Among 10 crystals of two elements, which one has a minimum direct gap of 2.460 eV (within 0.200 eV)? We compute candidates singly with PBE+D2 in Quantum ESPRESSO 7.5. The calculations start from structures already relaxed with PBEsol. Each candidate comes with a known mean atomic mass, listed below.

```
candidate,mean atomic mass (u)
AlAs (wurtzite),51
ZnS (R3m),49
ZnTe (zinc blende),96
SiO2 (P4_32_12),20
GeO2 (P3_221),35
Si7Ge5 (P3m1),47
RuP2 (Pnnm),54
SiGe (zinc blende),50
LiCl (rock salt),21
Nb2O5 (P2/m),38
```

Earlier results for crystals of two elements show that those with a higher mean atomic mass mostly have a smaller minimum direct gap. We use this to guide the choice.

A first calculation for RuP2 yields 0.987 eV.

We need a lower mean atomic mass and take Nb2O5, with 38 u. It returns 2.596 eV.

This meets the target 2.460 eV, so this crystal is the one we look for. The search ends after two runs.